For Sc2Ga3InN6 (Pm), we look for the biaxial strain in the (010) plane that brings the volume per atom to 11.19 Å³, within 0.02 Å³. The runs are done with PET-OMat-S in UPET 0.3.1. Runs can only be done at -1.5, -0.75, 0, +0.75 and +1.5 %. Nothing in between is available.

A first run at 0 % gives a value of 10.95 Å³. We know that stretching a crystal usually gives it more volume. With the value so far too low, the next setting to try is +1.5 %. It gives 11.19 Å³. This lies within the tolerance, and the search ends.